Calculations with PBE in VASP are used to search 8 crystals of three elements for a maximum zone-centre phonon frequency without LO shift of 106.0 cm⁻¹, within 20.0 cm⁻¹. One candidate is calculated at a time.

Values of the volume per atom from earlier calculations are available for all candidates and are tabulated below.

| candidate | volume per atom (Å³) |
|---|---|
| La2TeS2 (P-3m1) | 30.5 |
| La2AlCu (P4/mmm) | 26.0 |
| TiPbSb2 (R3m) | 36.6 |
| ZrSiC2 (R3m) | 13.5 |
| CsCuI3 (P6_3/mmc) | 38.7 |
| CaMgSi (Pnma) | 22.9 |
| In2TeC (R3m) | 25.7 |
| SiSn3O8 (Cmmm) | 11.4 |

Previous results for crystals of three elements suggest that a larger volume per atom is mostly accompanied by a lower maximum zone-centre phonon frequency without LO shift. The next candidate is chosen on this basis. The search begins with In2TeC. Its maximum zone-centre phonon frequency without LO shift is calculated as 476.3 cm⁻¹. The result lies above the target, so CsCuI3 is taken next because of its larger volume per atom of 38.7 Å³. It gives 111.3 cm⁻¹. The search is therefore complete, with this crystal as the result after two runs.